This part of the data set asks at which biaxial strain in the (001) plane the mean nearest-neighbour distance of Si6SnC7 (I-4m2) reaches 1.933 Å, within 0.002 Å. The answer comes from calculations with PBE in VASP. The data set contains runs for -2, -1, 0, +1 and +2 %, and for no other settings.

The search starts at +2 %, where the result is 1.940 Å.
The current value is too high, and stretching a crystal usually moves its atoms apart. The search therefore moves to 0 %, which gives 1.923 Å.
Drawing a straight line through the last two results puts the target near +1.2 %. The closest setting that can be used is +1 %, and it gives 1.932 Å.
That lies close enough to the target of 1.933 Å, so no further runs are needed.

Below, the runs described in this section are gathered in one table, kept in the order in which they were made.

| strain (%) | mean nearest-neighbour distance (Å) |
|---|---|
| 2 | 1.940 |
| 0 | 1.923 |
| 1 | 1.932 |